Which of these 8 crystals that contain magnesium has a band gap of 0.815 eV, within 0.070 eV? I answered this with vdW-DF calculations in SIESTA 5.4.2, one candidate after another. Before these calculations I relaxed the structures with PBE+D3(BJ). The candidates and their mean atomic masses, which are already known:

| candidate | mean atomic mass (u) |
|---|---|
| MgSn5O6 (Cm) | 59.49 |
| MgSnO3 (P4mm) | 38.20 |
| MgTiO3 (P4mm) | 24.03 |
| CaMg2HgO4 (R3m) | 44.16 |
| MgZrO3 (P4mm) | 32.71 |
| MgGeO3 (P4mm) | 28.99 |
| MgSn3O4 (Amm2) | 55.55 |
| MgB2I8 (P-3m1) | 96.47 |

In earlier results for crystals that contain magnesium, the mean atomic mass and the band gap mostly move in opposite directions, with a higher mean atomic mass usually meaning a smaller band gap. This guides my choice. My first calculation is for MgZrO3. The result is 2.547 eV. Too high, so I move to a higher mean atomic mass and pick MgSn5O6 (59.49 u). The result is 0.897 eV. To bring the value down I go to a higher mean atomic mass: MgB2I8 at 96.47 u gives 0.823 eV. This is the crystal I was looking for.